Of 10 films with (010) faces that contain nitrogen, which reaches a band gap of 1.1 eV, within 0.1 eV? Calculations with PBEsol in VASP answer this, one candidate at a time.

Earlier calculations provide the mean nearest-neighbour distance listed below for each candidate.

```
candidate        crystal structure    film  mean nearest-neighbour distance (Å)
YSc2InN4(010)                 C2/m   4.9 Å                                2.191
VW2CN2(010)                   Amm2   8.5 Å                                2.075
InAlN2(010)                     Cm   8.3 Å                                1.920
Al2AsN(010)                     Cm   8.9 Å                                2.003
AlBN2(010)                  Pmc2_1  10.0 Å                                1.656
CaMgC2N4(010)                 C2/m   5.2 Å                                1.474
Hf2VCN2(010)                  Imm2   6.6 Å                                2.120
NaNO2(010)                    Imm2  10.8 Å                                1.543
YSc2AlInN5(010)               Imm2   4.6 Å                                2.155
Ta2MoCN2(010)                 Amm2   9.1 Å                                2.018
```

Among films with (010) faces that contain nitrogen, those with a larger mean nearest-neighbour distance have mostly had a smaller band gap in earlier results, and the search uses this.

The first candidate is CaMgC2N4(010), with a band gap of 2.7 eV.

The value lies above the target, so InAlN2(010) is chosen for its larger mean nearest-neighbour distance, 1.920 Å. It yields 1.1 eV.

This is within the tolerance, and the search stops at this crystal after two runs.